**Finding the right work function among films that contain gold**

Which of 10 films that contain gold has a work function of 4.48 eV, within 0.03 eV? We calculate the work function with PBEsol in VASP 6.6.1, one candidate at a time.

Earlier calculations give the mean nearest-neighbour distance of each candidate. Here they are.

```
candidate,crystal structure,film,mean nearest-neighbour distance (Å)
Mg2AuHg(0001),–,"8 Å, Hg at the surface",2.7384
MgAu(110),CsCl type,4.6 Å,2.7700
K2Au3(100),Immm,7.3 Å,2.9421
AgAu(11-20),–,"9 Å, Ag at the surface",2.7927
CoAuSb4(110),P2/m,9.5 Å,2.4790
AuBi2(111),–,"8 Å, Bi at the surface",3.0211
CuAuSnBi(11-20),P3m1,8.7 Å,2.6576
AuO2(001),I4_1/amd,7.1 Å,2.0861
Al2Au(111),antifluorite,10.4 Å,2.5784
In4Au(110),Ccce,5.6 Å,2.7765
```

Earlier results for films that contain gold link the two properties the opposite way: a larger mean nearest-neighbour distance mostly comes with a smaller work function. This holds for films that contain gold, and we use it to guide the choice.

We begin with In4Au(110) and get 4.16 eV. That is too low. So next we pick a crystal with a smaller mean nearest-neighbour distance: CuAuSnBi(11-20), at 2.6576 Å. It gives 4.48 eV. That is close enough to 4.48 eV. This crystal is the one we wanted.